### Finding the biaxial strain in the (100) plane that gives Si3GeO8 (C2/m) a chosen strain normal to the plane

I tried to determine the biaxial strain in the (100) plane at which Si3GeO8 (C2/m) reaches a strain normal to the plane of -1.42 %, allowing a deviation of 0.10 %. All runs were done with SevenNet-l3i5 in SevenNet. Runs were possible only at -1.5, -0.75, +0.75 and +1.5 %, so I had to choose from these values.

My first run, at -1.5 %, gave 1.55 %.

The value so far was too high. Since a crystal that is stretched in a plane usually gets thinner across it, I moved to +0.75 %, which gave -0.73 %.

I drew a straight line through my last two results, which crosses the target near +1.43 %. The nearest setting available was +1.5 %, giving -1.42 %.

That is close enough to the target of -1.42 %, and the search ended after three runs.